Out of 13 crystals that contain gold, we want the one with a density of 6.579 g/cm³, within 0.200 g/cm³. Candidates are calculated in turn with r2SCAN, using the unnamed code.

Listed below is the known mean atomic mass for each of the candidates.

<table>
<tr><th>candidate</th><th>structure</th><th>mean atomic mass (u)</th></tr>
<tr><td>AuBS2</td><td>I-42d</td><td>68</td></tr>
<tr><td>InAu2SnSb</td><td>P3m1</td><td>150</td></tr>
<tr><td>Au5Pt3</td><td>R-3m</td><td>196</td></tr>
<tr><td>Sc4Au4Ge3Sn</td><td>P-43m</td><td>109</td></tr>
<tr><td>In3Au</td><td>Pm-3n</td><td>135</td></tr>
<tr><td>GaInAu2S4</td><td>I-4</td><td>88</td></tr>
<tr><td>InAuO</td><td>Cmme</td><td>109</td></tr>
<tr><td>In2CuAu2Sb</td><td>R3m</td><td>135</td></tr>
<tr><td>AuBiO2</td><td>P4mm</td><td>109</td></tr>
<tr><td>AuPdSn4</td><td>P4/mmm</td><td>130</td></tr>
<tr><td>LuAuSn</td><td>half-Heusler</td><td>164</td></tr>
<tr><td>In2Au2Pd</td><td>P-3m1</td><td>146</td></tr>
<tr><td>NaAuRe2O8</td><td>I-4</td><td>60</td></tr>
</table>

The choice follows a trend seen for crystals that contain gold. Earlier results show that a higher mean atomic mass mostly comes with a higher density.

The first candidate is In2Au2Pd, and its density comes out as 11.828 g/cm³. Too high, which points to a lower mean atomic mass. GaInAu2S4, at 88 u, gives 6.484 g/cm³. So this crystal is the one we were looking for.